Which crystal should we pick? The candidates are 11 crystals of space group P-3m1. The goal is a mean nearest-neighbour distance of 1.9380 Å, within 0.0400 Å. We compute the mean nearest-neighbour distance of each candidate separately, with PBEsol in GPAW.

To guide the choice, we use the mean atomic mass. It is known for all candidates, as listed below.

| candidate | mean atomic mass (u) |
|---|---|
| Fe5CuSe6 | 68.0 |
| Bi4TeSe | 173.7 |
| Hf3Nb3Al6C10 | 49.8 |
| CaCd2P2 | 65.4 |
| Zr2VC3 | 44.9 |
| KAgI2 | 100.2 |
| Sb3Se2S | 92.5 |
| YAl2Ge2 | 57.6 |
| YScAl2O6 | 28.4 |
| CaBe2Sb2 | 60.3 |
| TiAl2 | 33.9 |

In earlier results for crystals of space group P-3m1, mean atomic mass and mean nearest-neighbour distance mostly rise together. So we pick candidates by their mean atomic mass.

We start with Fe5CuSe6. The result is 2.4321 Å. Since the value exceeds the target, the next candidate should have a lower mean atomic mass. This is TiAl2, at 33.9 u, which yields 2.8152 Å. The value for TiAl2 went the wrong way. A rule of thumb is only a tendency. Clearly the mean atomic mass is not the whole story. We keep searching. Since the value exceeds the target, the next candidate should have a lower mean atomic mass. This is YScAl2O6, at 28.4 u, which yields 1.9259 Å. We have found the crystal we were looking for. The search is over.